InBPN (P3m1): vary share of In replaced by Ga until the mean nearest-neighbour distance is 1.793 Å (tolerance 0.002 Å). Calculated with r2SCAN using the unnamed code. Runs are available only at 0, 33.3, 66.7 and 100 %.

Run 1, at 100 %: 1.778 Å.
Result of the first run is below the target. That run already sat at the limit of the range, so the search can only move one way. 66.7 % gives 1.793 Å.
This is within the tolerance around the target of 1.793 Å, so the search ends here after two runs.